Search among crystals of space group P1 for a target electronic permittivity

Goal: find which of 12 crystals of space group P1 has an electronic permittivity of 5.6, within 0.1. Candidates are calculated one at a time with PBEsol in VASP. Known band gap of the candidates, from earlier calculations:

\begin{tabular}{lr}
\hline
candidate & band gap (eV) \\
\hline
HfSi2Ge2SnN8 & 1.5 \\
YAl2Ga2InN6 & 1.9 \\
ZrHf2TiO8 & 2.9 \\
TiGe3N4O2 & 2.9 \\
SiGeSnO6 & 2.9 \\
BPS3O & 2.5 \\
TiSiGeSnO8 & 3.2 \\
SiGe3N4O2 & 3.3 \\
TiSi2GeN4O2 & 2.6 \\
Al3In2BN6 & 2.3 \\
ZrHf2SnO8 & 3.4 \\
Ti2SiGeN4O2 & 2.5 \\
\hline
\end{tabular}

For crystals of space group P1, earlier results link a larger band gap mostly to a lower electronic permittivity. The next candidate is chosen accordingly.

The first calculation, for HfSi2Ge2SnN8, gives 6.4.

The result is above the target, so the next candidate has a larger band gap. Al3In2BN6, at 2.3 eV, gives 5.8.

A linear estimate from the last two results places the target near a band gap of 2.6 eV. The closest remaining candidate is TiSi2GeN4O2, at 2.6 eV, which gives 4.3.

This is too low, so next is a crystal with a smaller band gap: BPS3O, with 2.5 eV. It gives 5.6.

This crystal fits the target within tolerance, so the search stops here.